At what strain along [001] under uniaxial stress is the effective hole mass of Mo2TeS3 (Cm) equal to 0.811 mₑ, within 0.006 mₑ? We settle this with LDA calculations in CP2K 2026.2. The geometries come from an earlier relaxation with PBE+D3(BJ). Calculations can be done at 0, +1, +2 and +3 % and at no other settings.

At +3 %, the first result is 0.798 mₑ. We started at the edge of the range and landed too low. From here the search can only go one way, so we try +2 %. This gives 0.826 mₑ. Neither +2 % nor +3 % gives a result within the tolerance, although the target of 0.811 mₑ lies between them. Of the two, +3 % comes closest with 0.798 mₑ. Drawing a straight line between the two results, we would reach the target at about +2.5 %.